The question is at which pressure the change in volume per atom of Li3P (P6_3/mmc) reaches -6.060 %, within 0.600 %. I answered it with r2SCAN calculations in GPAW. At the moment the only settings I can compute are 3, 6, 9 and 12 GPa.

The first run, at 12 GPa, gives -18.226 %.

Since the first run already used a setting at the end of the range, there was nowhere to go but back. Its value had been too low. I moved to 9 GPa. That run gives -15.061 %.

A linear estimate through the last two runs points to about 0.5 GPa. 3 GPa is the nearest setting available, and it gives -6.328 %.

This is close enough to -6.060 %. The search ends after three runs.